Which of 14 crystals that contain titanium has a minimum direct gap of 2.37 eV, within 0.07 eV? The minimum direct gap is calculated with PBE in SIESTA, one candidate at a time.

Earlier calculations give the following mean nearest-neighbour distance for the candidates.

```
candidate            mean nearest-neighbour distance (Å)
Ba2SrTi3O9 (Cmmm)                                  2.155
Ba2ZrTiO6 (Pmm2)                                   2.155
ZrTiGe2O6 (Fm-3m)                                  2.130
Sr2TiO4 (I4/mmm)                                   2.125
Lu2Ti2O7 (Fd-3m)                                   2.026
BaSrHfTiO6 (F-43m)                                 2.180
TiCu4S4 (I-42m)                                    2.332
BaSr2Ti3O9 (P4/mmm)                                2.136
CaLa2TiO6 (R-3)                                    2.097
Hf3TiO8 (P2/m)                                     2.045
ZrHfTi2O8 (Pm)                                     1.910
ZrHfTi2O8 (Imm2)                                   1.982
ZrTiSe4 (P2_1/m)                                   2.646
SrTi2PbO6 (Fm-3m)                                  2.143
```

Among crystals that contain titanium, a larger mean nearest-neighbour distance has mostly gone with a smaller minimum direct gap in earlier results, and the choice follows this. For ZrTiGe2O6, the first candidate, the result is 1.61 eV. That is too low, so a crystal with a smaller mean nearest-neighbour distance is next: ZrHfTi2O8 (Imm2), at 1.982 Å. It gives 2.43 eV. That matches the target of 2.37 eV, so this is the crystal sought. The search ends after two runs.